# Tuning the maximum atomic spin moment of Co3Ir (Cmmm) by share of Co replaced by Zn

For Co3Ir (Cmmm), I need the share of Co replaced by Zn that brings the maximum atomic spin moment to 1.773 μB, within 0.006 μB. The runs use PBEsol in the unnamed plane-wave code. Only 0, 4.17, 8.33 and 16.67 % can be computed, so I stay with those.

I start at 8.33 %. It gives 1.758 μB. The value is too low, and one run gives no direction. Second run at 16.67 %: 1.643 μB. Wrong direction. I go to the other side, 4.17 %. It gives 1.786 μB. I found no setting within the tolerance. Between the neighbours 4.17 % and 8.33 % the result passes 1.773 μB, at about 6.1 % if I draw a straight line. The nearer of the two is 4.17 %, with 1.786 μB.